A target mean nearest-neighbour distance among crystals that contain lutetium

Target: a mean nearest-neighbour distance of 2.064 Å, within 0.030 Å, among 13 crystals that contain lutetium. Each candidate is calculated with r2SCAN+rVV10 in the unnamed plane-wave code, one after the other.

Each candidate's mean atomic mass is available in advance and appears in the table below.

| candidate | mean atomic mass (u) |
|---|---|
| Lu3GaInN5 (R3m) | 77.9 |
| Lu4ScAl2GaO12 (R3) | 53.0 |
| Ba3Lu2O6 (I4/mmm) | 78.0 |
| LuScAu2Sn2 (P-4m2) | 141.9 |
| LaLuGa2O6 (I-42m) | 54.9 |
| SrLuFe2O5 (P4/mmm) | 50.5 |
| Lu2Si2O7 (C2/m) | 47.1 |
| Lu2Hf2O7 (Fd-3m) | 74.4 |
| LaLuTa2S8 (Cm) | 77.7 |
| LuYNi2Sb2 (P-4m2) | 104.1 |
| Lu2Bi2AsCl (P3m1) | 146.4 |
| Lu2Cl3F3 (P-6m2) | 64.2 |
| LaLuZr2O7 (Imma) | 55.3 |

The choice of candidate follows a trend from earlier results for crystals that contain lutetium: where the mean atomic mass is higher, the mean nearest-neighbour distance is mostly larger as well.

The first candidate is LuYNi2Sb2, with a mean nearest-neighbour distance of 2.702 Å. The result is too high, so the next candidate has a lower mean atomic mass: SrLuFe2O5, with 50.5 u. It gives 2.079 Å. With this value inside the tolerance, the crystal is the one sought, and the workflow finishes after two runs.